We want to know at which share of Fe replaced by Al the density of Fe4Co (I4/m) comes to 6.9 g/cm³, allowing 0.2 g/cm³ either way. MACE-MPA-0 calculations in MACE 0.3.16 will tell us. The available runs cover 0, 25, 50 and 100 %, and no other settings.

Our first run is at 0 %. The result is 8.0 g/cm³.

Our first run sat at the end of the range of settings, and its value came out too high. Only settings on one side remain, so we try 50 % next, which gives 6.1 g/cm³.

Fitting a straight line through the last two runs gives about 29 % for the target. The next run is therefore at 25 %, the nearest available setting, and gives 7.0 g/cm³.

This is within the tolerance, so the search ends here.